### GeO2 (rutile): electron affinity controlled by thickness of a film with (100) faces

The electron affinity of GeO2 (rutile) is to be brought to 6.31 eV, within 0.01 eV, by varying the thickness of a film with (100) faces. Each run is a PBE+D3(BJ) calculation in CP2K. The geometries come from a prior relaxation with PBEsol. Only the settings 6.6, 8.9, 11.1 and 13.3 Å are available for runs.

The search starts at 8.9 Å, which gives 6.16 eV. Since the value is too low and the direction is not yet known, the next run is at 11.1 Å. It gives 6.25 eV.

Since the last step fell short, the search goes on to 13.3 Å, which gives 6.31 eV. That is within the tolerance. The search stops here, after three runs.